In this example we had 13 crystals of four elements and wanted to find one with a transverse speed of sound of 3.83 km/s, within 0.07 km/s. We calculated the transverse speed of sound with PET-OMat-S in UPET 0.3.1, one candidate at a time. Earlier calculations had given us the mean nearest-neighbour distance for each candidate. The table below lists them.

\begin{tabular}{lr}
\hline
candidate & mean nearest-neighbour distance (Å) \\
\hline
Zn2GeSnAs4 (Ama2) & 2.488 \\
Ga4SbAsP2 (Amm2) & 2.450 \\
FeNi4GeO8 (F-43m) & 1.900 \\
HfNbWC3 (P3m1) & 2.234 \\
NiPdRuSi6 (Imm2) & 2.386 \\
MnCrInCu (P4mm) & 2.680 \\
TiSi4GeN8 (I-4) & 1.773 \\
Al4SbAsP2 (Cm) & 2.433 \\
CsCdI2Cl (Pmmm) & 3.091 \\
WMoSi2Ge2 (Cmm2) & 2.647 \\
CoNi2PtSi2 (P3m1) & 2.379 \\
TaNbV2O8 (C222) & 2.004 \\
Hf2NbVN4 (Cm) & 2.137 \\
\hline
\end{tabular}

We used a trend seen in earlier results for crystals of four elements: those with a larger mean nearest-neighbour distance mostly had a lower transverse speed of sound. This guided which candidate we picked. Our first calculation was for CsCdI2Cl, which gave 1.34 km/s. The result was below the target. We therefore picked HfNbWC3, with a smaller mean nearest-neighbour distance of 2.234 Å, and got 3.85 km/s. Its result fell within the tolerance of the target, and we ended the search after two runs.